To find out which biaxial strain in the (001) plane gives Ge5SnN8 (Pm) a minimum direct gap of 1.696 eV, within 0.010 eV, we carry out a series of PBE calculations in CP2K. Before these calculations, all structures were relaxed with PBEsol. Calculations are available only at the following settings: -1.2, 0, +1.2 and +2.4 %.

At +1.2 %, the first run gives 1.602 eV. Being below the target, this result calls for a second run to find the trend. At +2.4 % we obtain 1.474 eV. Following a straight line through the previous two results leads to about +0.3 %, so the next run is at 0 %. It gives 1.700 eV. Since this agrees with 1.696 eV within the tolerance, the search is complete after three runs.